We want the biaxial strain in its plane at which Sb2Te2Se (single layer) has an ionisation energy of 5.24 eV, to within 0.01 eV. To find it we run HSE06@PBE in GPAW at several settings. The crystal structures were relaxed beforehand with PBEsol, not with the method used for these values. Calculations can be done at 0, +1, +2 and +4 %, and at no other setting.

A first calculation at 0 % yields 5.19 eV.

With the first run at an end of the range and its value too low, there is just one side left to search. Next in line is +2 %, giving 5.25 eV.

That is within the tolerance, so the search ends here.

For exactly 5.24 eV, interpolation between the runs gives about +1.67 %.